Task: find the share of Zn replaced by Be at which the maximum zone-centre vibration frequency of ZnTe (zinc blende) reaches 501.8 cm⁻¹, within 10.0 cm⁻¹. Calculations use PBEsol in the unnamed code. We can run at 0, 25, 50, 75 and 100 % and at no other setting.

We begin at 100 % and get 542.0 cm⁻¹. Too high on the first run, which used an end setting. The remaining settings all lie on one side. Next: 50 %. Result: 469.8 cm⁻¹. A straight line through the last two runs reaches the target at about 72 %. The nearest available setting is 75 %. It gives 500.2 cm⁻¹. That meets the target of 501.8 cm⁻¹ within the tolerance. No further runs are needed.